We want to find the biaxial strain in the (100) plane at which TaNbO5 (P2/m) has a volume per atom of 16.79 Å³, give or take 0.03 Å³. The runs use PBEsol in VASP. You can choose from -1.5, -1, -0.5 and 0 %. Other settings cannot be run.

The first run, at -0.5 %, gives 17.13 Å³. Running -1 % next gives 16.95 Å³. This setting was chosen because the value was too high and stretching a crystal usually gives it more volume.

The last two results, joined by a straight line, point to about -1.44 %. Running at the nearest available setting, -1.5 %, gives 16.79 Å³. The result falls within the tolerance, which completes the search.